### Target mean nearest-neighbour distance of LiGaS2 (I-42d): determination of the required share of S replaced by Se

Sought is the share of S replaced by Se at which LiGaS2 (I-42d) has a mean nearest-neighbour distance of 2.4327 Å, within 0.0060 Å. Calculations with HISS+SOC in the unnamed code are used. Results can be obtained at 0, 25, 50, 75 and 100 % and at no intermediate or additional settings.

At 25 %, a value of 2.3224 Å is obtained.

Since the result is too low and one run does not show the direction, 75 % is tried next. The result is 2.3609 Å.

Not far enough yet. The next run is made further on, at 100 %, and gives 2.4344 Å.

Since the target is reached within the tolerance, the search is complete.

From interpolation between the runs, about 99.4 % would give exactly 2.4327 Å.